Finding a wanted electron affinity among films with (001) faces

Among 10 films with (001) faces, one is sought whose electron affinity equals 4.458 eV within 0.080 eV. Each candidate is calculated in turn with LDA in Quantum ESPRESSO. Structural relaxation was done separately, with r2SCAN, before the properties were calculated. For each candidate, the band gap has already been calculated. These values are given in the table that follows.

\begin{tabular}{lrrr}
\hline
candidate & crystal structure & film & band gap (eV) \\
\hline
TaAlO4(001) & P2/c & 4.9 Å & 2.6 \\
TaNO(001) & P2\_1/c & 10.3 Å & 1.8 \\
SiGeO4(001) & P-42\_1m & 11.2 Å & 1.1 \\
BaGeO3(001) & P2\_12\_12\_1 & 19.3 Å & 3.3 \\
NaReO4(001) & I4\_1/a & 11.5 Å & 3.5 \\
GeO2(001) & P4\_12\_12 & 10.8 Å & 2.1 \\
AlSiP3(001) & Pnma & 12.1 Å & 0.4 \\
Al2Ge2O7(001) & C2/c & 4.6 Å & 3.3 \\
SnO2(001) & Fd-3m & 8.9 Å & 1.1 \\
LiInSi2O6(001) & C2/c & 10.1 Å & 1.6 \\
\hline
\end{tabular}

The choice is guided by earlier results for films with (001) faces, in which a larger band gap was mostly accompanied by a smaller electron affinity.

The first candidate is TaNO(001), whose electron affinity comes out as 5.448 eV. The result lies above the target, so the search turns to TaAlO4(001), whose band gap of 2.6 eV is larger. Its calculated value is 4.411 eV. Since this result is within the tolerance of the target value, the search among the candidates is complete.